**Search of sheets that contain selenium for a target electron affinity**

This memo records a search among 9 sheets that contain selenium for an electron affinity of 3.892 eV within 0.060 eV, calculating one candidate at a time with LAK in VASP. Before these calculations, all structures had been relaxed with r2SCAN+D3(BJ). Band gap for each candidate, from earlier calculations:

```
candidate                            form  band gap (eV)
ZrSn3Se8                         2 layers          0.859
ZrSeS                            2 layers          1.040
GaSe        turned 180°, Se over a hollow          2.340
ZrHf4Se10                    single layer          1.077
Sn2Se3S                          2 layers          1.323
Sb2Te2Se                     single layer          0.924
ZrPtSn2Se8                   single layer          0.822
Sb4Te5Se                         2 layers          0.574
W2TeSe3                          2 layers          1.394
```

For sheets that contain selenium, earlier results show that those with a larger band gap mostly have a smaller electron affinity. The next candidate is chosen on this basis. The first candidate is Sb4Te5Se, with an electron affinity of 4.097 eV. To bring the value down, a crystal with a larger band gap is taken: ZrPtSn2Se8, at 0.822 eV. Its result is 5.310 eV. Against the rule of thumb, ZrPtSn2Se8 moved the result away from the target. The band gap does not determine the outcome alone. The search goes on. To bring the value down, a crystal with a larger band gap is taken: W2TeSe3, at 1.394 eV. Its result is 3.865 eV. This crystal satisfies the requirement, so no further candidates are checked. Total: three runs.